We look for the pressure that brings the volume per atom of WMoP2Br2 (P-6m2) to 18.584 Å³, within 0.030 Å³, using rev-vdW-DF2 calculations in Quantum ESPRESSO. Each candidate setting must come from this list: 0, 0.5, 1 and 1.5 GPa.

We start at 0 GPa and obtain 18.664 Å³. The value so far is too high. Since pressure lowers the volume per atom, the next run moves to 1 GPa, which gives 18.383 Å³. A linear estimate from the last two results points to about 0.28 GPa. We run the closest setting, 0.5 GPa, and get 18.519 Å³. The target of 18.584 Å³ falls in the gap between neighbouring settings 0 GPa and 0.5 GPa, and both results miss it by more than the tolerance. The search therefore settles on the nearer one, 0.5 GPa, with 18.519 Å³, and notes that a straight line between the two results meets the target at about 0.28 GPa.